Which strain along [001] under uniaxial stress gives PdPb2 (I4/mcm) a mean nearest-neighbour distance of 3.002 Å? A deviation of up to 0.002 Å is accepted. The mean nearest-neighbour distance is calculated with PBE in CP2K 2026.2. The choice of setting is limited to -3, 0, +1.5 and +3 %.

The first setting tried is 0 %. It yields 3.029 Å.

Current value: too high. Because stretching a crystal usually moves its atoms apart, we move to -3 %. Result: 3.003 Å. Close enough to the target of 3.002 Å. The search ends after two runs.